**A search among crystals that contain mercury for a prescribed mean nearest-neighbour distance**

For 9 crystals that contain mercury, the mean nearest-neighbour distance is computed candidate by candidate with LDA in CP2K until one reaches 2.752 Å within 0.030 Å. Prior values of mean atomic mass for every candidate are given in the table below.

| candidate | structure | mean atomic mass (u) |
|---|---|---|
| HgSb | Pbca | 161 |
| CaMg2Hg3O6 | C2/m | 66 |
| Al3Hg5 | C2 | 135 |
| HgSe | rock salt | 140 |
| Mg2Hg3O5 | Imm2 | 73 |
| HgS | rock salt | 116 |
| Hg3Se2S | P3m1 | 132 |
| Hg5TeSe2S2 | Imm2 | 135 |
| Hg5Se4S | R3m | 135 |

Candidates are ordered using a trend found earlier for crystals that contain mercury, in which a higher mean atomic mass mostly goes with a larger mean nearest-neighbour distance.

Initial candidate: Hg3Se2S, with 2.587 Å.

The value falls short of the target. HgSb, whose mean atomic mass is higher at 161 u, is calculated next. It gives 2.755 Å.

With this result, the crystal matching the target of 2.752 Å is found.